This entry identifies which of 9 films that contain carbon has a work function of 3.508 eV, within 0.060 eV. It calculates the work function for one candidate at a time with PBE in Quantum ESPRESSO 7.5.

Earlier calculations give the mean nearest-neighbour distance of each candidate, as the following table lists.

| candidate | crystal structure | film | mean nearest-neighbour distance (Å) |
|---|---|---|---|
| TaVC2(11-20) | R-3m | 4.6 Å | 2.0795 |
| Hf5CN4(110) | I4/m | 20.4 Å | 2.2201 |
| Mo6C5(110) | C2/m | 8.9 Å | 2.0120 |
| LiBC5(010) | Amm2 | 3.8 Å | 1.4558 |
| Hf2Ti2CN(010) | Cmmm | 15.3 Å | 2.1551 |
| Ti4C3N(11-20) | R-3m | 6.1 Å | 2.0050 |
| HfC(001) | rock salt | 4.6 Å | 2.2132 |
| Si5Ge3C2(100) | I-4m2 | 7.1 Å | 2.0953 |
| ZrHfC2(11-20) | R-3m | 6.6 Å | 2.1720 |

In earlier results for films that contain carbon, the work function is mostly smaller when the mean nearest-neighbour distance is larger. The candidates are chosen with this in mind. The search starts with LiBC5(010), whose work function comes out at 5.681 eV. The result exceeds the target. The search moves to a larger mean nearest-neighbour distance and takes Mo6C5(110) (2.0120 Å), which gives 4.056 eV. A linear estimate from the last two results places the target near a mean nearest-neighbour distance of 2.1996 Å. The closest candidate left is HfC(001), at 2.2132 Å, which yields 3.107 eV. A straight line through the last two results puts the target at a mean nearest-neighbour distance of about 2.1282 Å. Among the remaining candidates, Hf2Ti2CN(010) comes nearest (2.1551 Å) and gives 3.491 eV. The crystal therefore fits the target, which ends the search.